A band gap of 1.563 eV, within 0.090 eV, is the target for a search among 9 crystals of space group P2_1/c. Each candidate is calculated in turn with AM05 in VASP 6.6.1. The crystal structures had been relaxed beforehand with r2SCAN.

Known values of mean atomic mass for all candidates are given in the following table.

| candidate | mean atomic mass (u) |
|---|---|
| WO3 | 58 |
| ZrO2 | 41 |
| CdP4 | 47 |
| NaSb | 72 |
| YTaO4 | 56 |
| AgP2 | 57 |
| TaIrO4 | 73 |
| LaTaO4 | 64 |
| ScTaO4 | 48 |

For crystals of space group P2_1/c, earlier results indicate that the band gap is mostly smaller where the mean atomic mass is higher. Candidates are chosen accordingly.

The search starts with ZrO2, which gives 3.607 eV. As the last value lies above the target, WO3, with a higher mean atomic mass of 58 u, follows. It yields 1.616 eV. This is the crystal that was looked for. The search is concluded after two runs.